At which pressure does the minimum direct gap of H2C7S6 (P-1) reach 1.21 eV, within 0.03 eV? We answer this with PBEsol+D3(BJ) calculations in GPAW 26.7.0. Structural relaxation was done beforehand, with HSE06+D3. We can only run the calculations at 0, 2, 4 and 6 GPa.

The first run, at 6 GPa, gives 0.58 eV. The value from the first run, made at the extreme setting, is too low. With only one direction left, we take 2 GPa next. The result is 0.87 eV. This moved in the right direction, though not far enough. The next run is further on, at 0 GPa, and gives 1.21 eV. The result matches the target within the tolerance, so we stop here.